WMoO6 (Pmm2): vary biaxial strain in the (010) plane until the minimum direct gap is 2.22 eV (tolerance 0.01 eV). Calculated with HSE06@PBE using GPAW 26.7.0. Crystal structures were relaxed with PBEsol before these calculations. Runs are available only at -2, -1, 0, +1 and +2 %.

At +2 %: 2.33 eV. Result of the first run is above the target. That run already sat at the limit of the range, so the search can only move one way. 0 % gives 2.22 eV. That meets the tolerance. No further runs needed.